Memo: biaxial strain in the (0001) plane needed to reach a target volume per atom for PtS2 (CdI2 type)

This memo reports a search for the biaxial strain in the (0001) plane at which PtS2 (CdI2 type) has a volume per atom of 17.345 Å³, to within 0.010 Å³. All runs use PBE+D3(BJ) in VASP. Only the following settings can be checked: -1, 0, +1 and +2 %.

At -1 %, the starting point, the result is 17.218 Å³. So far the value is too low, and stretching a crystal usually gives it more volume. On that basis +1 % is next. Outcome: 17.339 Å³. The result meets the target (17.345 Å³) within tolerance. Search complete.